At which pressure does the heat capacity at 300 K of RbCl (rock salt) reach 25.0 J/(K·mol of atoms), within 0.1 J/(K·mol of atoms)? Calculations with PBEsol in Quantum ESPRESSO 7.5 answer this. Runs are possible only at 0, 0.5, 1 and 2 GPa.

The search starts at 0.5 GPa. The result is 25.5 J/(K·mol of atoms). This is above the target. To learn which way to go, a second run is made at 0 GPa. It gives 25.9 J/(K·mol of atoms). A linear estimate from the last two runs puts the target at about 1.13 GPa. The closest setting on offer is 1 GPa. It gives 25.3 J/(K·mol of atoms). The value moved the right way but is still short of the target. Going on to 2 GPa gives 25.0 J/(K·mol of atoms). This is within the tolerance of the target. The search ends with four runs in total.

The following table gives all runs in sequence.

```
pressure (GPa)  isobaric heat capacity at 300 K (J/(K·mol of atoms))
0.5                                                             25.5
0                                                               25.9
1                                                               25.3
2                                                               25.0
```